We searched for the strain along [0001] under uniaxial stress that gave CdSe (wurtzite) a transverse strain of −0.271 %, within 0.060 %. The calculations used bond-order in LAMMPS 22 Jul 2025. The answer had to come from runs at -2, -1, +1 and +2 %. Those were the only settings allowed.

The first run was at +2 %. It gave −0.536 %. A crystal that is stretched in one direction usually shrinks across it. The value so far was too low, so this fixed the side to search. We ran +1 % and obtained −0.305 %. This was within the tolerance. The search stopped.